I used PBEsol in Quantum ESPRESSO 7.5 to find which of 11 crystals that contain ruthenium reaches a density of states near the Fermi level of 1.340 states/eV per atom. The tolerance was 0.050 states/eV per atom, and each run covered one candidate. The mean nearest-neighbour distance of every candidate is already known from earlier calculations. I have listed them below.

| candidate | structure | mean nearest-neighbour distance (Å) |
|---|---|---|
| BaRu2As2 | I4/mmm | 2.62 |
| NiRuGe2 | P2_1/m | 2.39 |
| GaRu3 | I4/mmm | 2.62 |
| RhRu2 | C2/m | 2.62 |
| IrRu | P-3m1 | 2.63 |
| Al3NiIrRu | P4mm | 2.53 |
| Ru2SiGe | P4/mmm | 2.55 |
| RuMoSi | half-Heusler | 2.49 |
| PtRu | P4/mmm | 2.70 |
| RuSn2 | I4/mcm | 2.77 |
| LaRu2 | cubic Laves | 2.84 |

The choice was guided by earlier results for crystals that contain ruthenium. In those, a larger mean nearest-neighbour distance mostly came with a higher density of states near the Fermi level.

I started with Ru2SiGe, which gives 0.147 states/eV per atom. Too low, so I picked RuSn2, whose mean nearest-neighbour distance is larger at 2.77 Å. Its result is 0.662 states/eV per atom. That is too low. So the next candidate has a larger mean nearest-neighbour distance: LaRu2, at 2.84 Å. It gives 1.365 states/eV per atom. LaRu2 meets the target with 1.365 states/eV per atom. That took three runs.